Finding the strain along [001] under uniaxial stress at which Na2O (antifluorite) reaches a target mean nearest-neighbour distance

The question addressed here is which strain along [001] under uniaxial stress brings the mean nearest-neighbour distance of Na2O (antifluorite) to 2.3842 Å, to within 0.0008 Å, and it is answered by a series of optB88-vdW calculations with VASP. Runs are available at -3, -2, -1 and 0 % and at no other setting.

The search opens with a run at 0 %, which gives 2.3944 Å. As the current result is too high and stretching a crystal usually moves its atoms apart, the search continues on the side this indicates, with -2 %. That run gives 2.3838 Å. Since this falls inside the tolerance, the search ends, after two runs in total. Interpolation between the results places the exact value of 2.3842 Å at about -1.92 %.